We want to find the biaxial strain in the (001) plane at which the volume per atom of ZrHfSi2O8 (I-4m2) reaches 10.705 Å³, within 0.040 Å³. To answer this, we run optB88-vdW calculations in CP2K 2026.2. The settings open to us are limited to -3, -1.5, 0, +1.5 and +3 %, so only these can be considered.

A first run at 0 % gives a value of 10.929 Å³.

The result is too high. Physics helps with the next choice here: stretching a crystal usually gives it more volume. Following this, we move to -1.5 %, which gives 10.712 Å³. The result is within the tolerance of the target value, so no further runs are needed. In total the search took two runs.